The aim of this series of runs is to find the pressure at which the mean nearest-neighbour distance of SrSc2SnO6 (R32) reaches 2.056 Å, within 0.001 Å. Each run is a rigid-ion Morse calculation in LAMMPS 22 Jul 2025. Because runs are possible only at 0, 4, 8 and 12 GPa, any setting outside this list lies beyond what the data set can address.

The first run, at 8 GPa, gives 2.038 Å.

The result up to here was too low. Given that pressure usually brings the atoms closer together, the appropriate next setting was 0 GPa, and it gave 2.056 Å.

That result lies close enough to the target of 2.056 Å, and no further runs were needed.